Finding the pressure that gives GeO2 (rutile) a chosen change in volume per atom

Calculations with PBEsol, run in VASP 6.6.1, can tell us at which pressure the change in volume per atom of GeO2 (rutile) comes to -2.44 %, within a tolerance of 0.20 %. It helps to keep in mind that the calculations cover just 3, 6, 9 and 12 GPa, and nothing beyond these settings.

The first run, at 9 GPa, gives -3.56 %. This falls short of the target. One result alone cannot tell us the direction to go, so we try 12 GPa next and get -4.59 %. Drawing a straight line through the two most recent results points to about 5.7 GPa. We take the closest setting, 6 GPa, and get -2.45 %. The value now falls within the accepted range around the target, so the search is complete after three runs.

For reference, all the runs mentioned so far are collected here in the order they were made.

```
pressure (GPa)  change in volume (%)
9                              -3.56
12                             -4.59
6                              -2.45
```